A target volume per atom among crystals with the wurtzite structure

Which of 10 crystals with the wurtzite structure has a volume per atom of 24.955 Å³, within 0.600 Å³? Candidates are calculated one at a time with CHGNet 0.3.0+D3(BJ) using the chgnet package. Below is the mean atomic mass of each candidate, known before the search.

| candidate | mean atomic mass (u) |
|---|---|
| CdS | 72 |
| CuI | 95 |
| HgS | 116 |
| BN | 12 |
| InN | 64 |
| AlP | 29 |
| CuBr | 72 |
| GaN | 42 |
| ZnS | 49 |
| InP | 73 |

The choice of candidate relies on earlier results for crystals with the wurtzite structure. In those results, the volume per atom is mostly larger where the mean atomic mass is higher.

First, ZnS is calculated. It gives 19.545 Å³. This is too low. So a crystal with a higher mean atomic mass is next: InP, with 73 u. It gives 25.127 Å³. The search is complete after two runs. This crystal meets the target.